**A crystal with a chosen maximum atomic spin moment among crystals that contain phosphorus**

Task: among 12 crystals that contain phosphorus, find one with a maximum atomic spin moment of 3.03 μB, within 0.20 μB. Method: PBE+U. Program: VASP 6.6.1. One candidate per run.

Table: volume per atom for each candidate, from earlier calculations.

```
candidate	volume per atom (Å³)
KGdAsP (P2_12_12_1)	28.98
EuIr4P4 (P4_2/nmc)	16.16
Gd4Cu5P7 (I-42m)	17.35
CoAgP2O7 (P2_1)	13.23
Gd3Pd4As2P2 (Pmmm)	19.25
EuNi5AsP2 (Cmcm)	14.04
VNiP2O8 (P2_1/m)	11.68
VFe3P4O16 (Pm)	12.03
Na3CrP2O8 (C2/c)	11.64
Rb2Fe2P2O9 (P-1)	18.45
Gd2V2Cr2P5 (Ibam)	15.36
Gd3Pd20P6 (Fm-3m)	16.05
```

The choice uses a trend seen before in crystals that contain phosphorus. Crystals of this kind with a larger volume per atom mostly have a larger maximum atomic spin moment.

1. First candidate: VFe3P4O16. Its maximum atomic spin moment comes out at 4.33 μB.
2. This is too high. The next choice is Na3CrP2O8, whose volume per atom is smaller, at 11.64 Å³. It gives 2.92 μB.

It matches 3.03 μB within the tolerance. The search ends with this crystal.